Searching among crystals that contain cobalt for a target density

The task is to find, among 14 crystals that contain cobalt, a crystal whose density is 5.26 g/cm³, within 0.20 g/cm³. Each candidate is calculated in turn with PET-OMAD-S as implemented in UPET. As a guide, the known values of the mean atomic mass are listed below for each candidate.

| candidate | structure | mean atomic mass (u) |
|---|---|---|
| CoNi2S4 | spinel | 44 |
| TaCo3 | R-3m | 89 |
| VCoSi | half-Heusler | 46 |
| V2CoSe4 | C2/m | 68 |
| LiCoO2 | R-3m | 24 |
| Co3Pd2PtO6 | C2/m | 57 |
| HfCo2Si2 | I4/mmm | 71 |
| HfCo6Ge6 | P6/mmm | 74 |
| CoNiGe2 | Pmc2_1 | 66 |
| LuCo3B2 | P6/mmm | 62 |
| Ga2CoRu | Heusler | 75 |
| CoNiSiGe | Pmc2_1 | 55 |
| YCo2Ge2 | I4/mmm | 70 |
| LiCo2Ge | Heusler | 49 |

Earlier results for crystals that contain cobalt show a tendency for the density to be higher when the mean atomic mass is higher. This is used to guide the selection.

1. The search begins with CoNiGe2. Its density is 8.47 g/cm³.
2. This is too high, so a crystal with a lower mean atomic mass comes next: VCoSi, whose mean atomic mass is 46 u. It gives 5.93 g/cm³.
3. A linear estimate from the last two results places the target near a mean atomic mass of 41 u. The closest remaining candidate is CoNi2S4 (44 u), which yields 5.14 g/cm³.

This value agrees with the target of 5.26 g/cm³ within the tolerance, so this crystal is the one looked for.